Searching crystals of three elements for a target elastic constant C44

The task is to find which of 11 crystals of three elements has an elastic constant C44 of 17.09 GPa, to within 2.00 GPa. We work through the candidates one by one. The calculations use PBE in the unnamed plane-wave code. The following table gives the volume per atom of every candidate, taken from earlier calculations.

```
candidate              volume per atom (Å³)
Ni6Sn2C (P-62m)                       12.55
LuAuSn (half-Heusler)                 24.61
MgCdS2 (P3m1)                         24.55
K3Na2Br5 (I4/mmm)                     33.97
MoSiC2 (P6_3mc)                       11.74
In4P3N (R3m)                          23.76
PdPtSi (P-62m)                        14.71
Nb2SiC (P4/mmm)                       14.19
ZnSiP2 (I-42d)                        19.34
LiY2Si2 (P4/mbm)                      21.41
InBSb2 (R3m)                          26.75
```

Earlier results for crystals of three elements show a trend. Those with a larger volume per atom mostly have a lower elastic constant C44. I used this to choose the next candidate. The first candidate is Ni6Sn2C. Its elastic constant C44 comes out as 70.42 GPa. The result is above the target. The next candidate should have a larger volume per atom. We choose MgCdS2, at 24.55 Å³. It gives 16.18 GPa. This result is within the tolerance, so the search is over. This is the crystal we wanted.